At which share of Hf replaced by Sn does the mean nearest-neighbour distance of ZrHf3Se8 (single layer) come to 2.700 Å, within 0.002 Å? This is answered with calculations in GPAW 26.7.0, using PBE. We can run calculations at the following settings only: 0, 33.3, 66.7 and 100 %.

At 0 %, the first run gives 2.689 Å.

The first run was made at a setting at one end of the range, and its value was too low, so only settings on one side remain. The next run therefore uses 33.3 %, which gives 2.699 Å. This is within the tolerance of the target. The search stops here.